At which pressure does the volume per atom of Al7NiPt2Ru4 (P4mm) come to 13.03 Å³, within a tolerance of 0.02 Å³? To answer this, a series of r2SCAN calculations was run in VASP. Calculations are available only at 0, 2, 4 and 6 GPa, so the answer can be given only in terms of these settings.

The first setting tried is 2 GPa, which gives 13.20 Å³. The present value is too high. Given that pressure lowers the volume per atom, the appropriate step is towards 6 GPa, and the run at that setting returned 12.98 Å³. The results at 2 GPa and 6 GPa bracket the target, and the next run accordingly uses 4 GPa, which lies between them. It yields 13.09 Å³. Since the target of 13.03 Å³ falls between the results at 4 GPa and 6 GPa, two adjacent settings, and neither is within the tolerance, the search concludes without a match. The nearer of the two is 6 GPa, which gave 12.98 Å³, and a linear interpolation suggests that the target would be reached near 5.1 GPa.